For LiRh (WC type), the biaxial strain in the (0001) plane that gives a Fermi velocity of 4.50 ×10⁵ m/s, within 0.03 ×10⁵ m/s, is sought here with PBEsol in GPAW 26.7.0. The accessible settings are limited to -3, -2, -1 and 0 %, and no intermediate values can be run.

A first run at -3 % yields 4.90 ×10⁵ m/s.

With the first run at the end of the available range and its result too high, all remaining candidates lie on one side. -1 % is tried next and gives 4.52 ×10⁵ m/s.

This is within the tolerance of the target, and the search ends.